## Screening crystals that contain scandium by effective hole mass

Which of 11 crystals that contain scandium has an effective hole mass of 1.88 mₑ, within 0.08 mₑ? To find out, I calculated the effective hole mass with WC in SIESTA for one candidate after another. Before these calculations, the crystal structures were relaxed with r2SCAN. From earlier calculations I already have the band gap of every candidate. They are listed here:

```
candidate          band gap (eV)
Sc4Cu4Se7S (Imm2)          1.214
YSc2InN4 (Pmm2)            0.650
YScInN3 (I4mm)             0.562
ScAlSi2O7 (C2)             4.529
LuScAlInO6 (R3)            3.483
ScInN2 (P3m1)              0.959
Sc5BN6 (R32)               1.598
Y3Sc2InN6 (P3m1)           0.416
Sc2BN3 (P3m1)              1.779
ScNbPb2O6 (Amm2)           2.733
KScSiO4 (P6_3)             4.453
```

I chose candidates using a trend from earlier results for crystals that contain scandium. Within this group, a larger band gap is mostly accompanied by a larger effective hole mass.

1. For the first candidate, YScInN3, I obtained 0.37 mₑ.
2. The value lies below the target, so I went on to LuScAlInO6, whose band gap is larger (3.483 eV). It gave 1.93 mₑ.

That matches the target of 1.88 mₑ within the tolerance, which makes this crystal the one sought. The search took two runs.